**Finding the strain along [100] under uniaxial stress that gives TaNbP4 (Cm) the wanted mean nearest-neighbour distance**

Goal: the strain along [100] under uniaxial stress that brings the mean nearest-neighbour distance of TaNbP4 (Cm) to 2.4481 Å, within 0.0009 Å. Each run is a calculation with PBEsol in GPAW 26.7.0. The calculations can be set up at 0, +1.2, +2.4 and +3.6 %, and at no other settings.

I start at +1.2 %, which gives 2.4570 Å.

The value so far is too high. Since stretching a crystal usually moves its atoms apart, the next run moves to 0 %, which gives 2.4487 Å.

With this result inside the tolerance, the search is complete after two runs.